### Screening crystals that contain aluminium for a target density

The task is to find which of 9 crystals that contain aluminium has a density of 8.845 g/cm³, within 0.200 g/cm³. The density is calculated for one candidate at a time with AM05 in Quantum ESPRESSO 7.5.

The candidates and their known mean atomic mass are listed below.

<table>
<tr><th>candidate</th><th>structure</th><th>mean atomic mass (u)</th></tr>
<tr><td>Li2AlPd</td><td>F-43m</td><td>36.82</td></tr>
<tr><td>ScAlO3</td><td>R3c</td><td>23.99</td></tr>
<tr><td>NbMn2Al</td><td>Heusler</td><td>57.44</td></tr>
<tr><td>ScAlO3</td><td>R-3</td><td>23.99</td></tr>
<tr><td>AlP</td><td>wurtzite</td><td>28.98</td></tr>
<tr><td>NbAlW2</td><td>Heusler</td><td>121.89</td></tr>
<tr><td>Al2CuAg</td><td>P-3m1</td><td>56.34</td></tr>
<tr><td>ZnAl3</td><td>Cu3Au type</td><td>36.58</td></tr>
<tr><td>AlMo3</td><td>Pm-3n</td><td>78.71</td></tr>
</table>

The selection relies on a trend seen in earlier results for crystals that contain aluminium: a higher mean atomic mass mostly accompanies a higher density. Starting with ScAlO3 (R-3), the calculated density is 4.055 g/cm³. This is below the target, so a crystal with a higher mean atomic mass is taken next: AlMo3, with a mean atomic mass of 78.71 u. It gives 8.808 g/cm³. With this result the target of 8.845 g/cm³ is met within the tolerance, and the search among the crystals ends here.